Crystals that contain selenium: selection by band gap

For 10 crystals that contain selenium, the question is which one reaches a band gap of 0.568 eV within 0.030 eV. One candidate after another is calculated with PBEsol+D3, using SIESTA. The crystal structures were relaxed beforehand with r2SCAN+D3(BJ).

Listed below is the mean atomic mass of each candidate, known before the search.

```
candidate,structure,mean atomic mass (u)
GaInSe2,Cm,85.62
SnSeS,C2/m,76.58
Ga4Se3S,Cm,68.48
Ga7InSe8,Cm,77.17
InSe,P-6m2,96.90
SeC2S2N2,Pnma,27.88
Sn2Se3S,Cm,84.40
GaIn7Se8,Cm,94.08
GaSe,P-6m2,74.35
GaIn3TeSe3,Pm,97.34
```

Earlier results for crystals that contain selenium show that those with a higher mean atomic mass mostly have a smaller band gap, and this guides the choice. The first candidate is SnSeS, with a calculated band gap of 0.902 eV. This is too high, so a crystal with a higher mean atomic mass comes next: GaIn7Se8, whose mean atomic mass is 94.08 u. It gives 0.348 eV. A linear estimate puts the target at a mean atomic mass of about 87.13 u. Of the remaining crystals, GaInSe2 is nearest, at 85.62 u, and it yields 0.563 eV. The result matches the target of 0.568 eV within the tolerance, so this is the crystal that was looked for.